On the choice of share of B replaced by Al for a given bulk modulus of BP (zinc blende)

This search seeks the share of B replaced by Al for which BP (zinc blende) has a bulk modulus of 101.8 GPa, with a tolerance of 4.0 GPa. Each run is a PBEsol calculation performed in Quantum ESPRESSO. Within this study, a crystal can be evaluated at 0, 33.3, 66.7 and 100 % only.

The search begins at 0 %, where the result is 169.3 GPa. The first run lay at the limit of the available settings, and its value is too high. Of the settings left, 66.7 % is taken next. The result is 103.9 GPa. With this result inside the tolerance, the search is complete after two runs.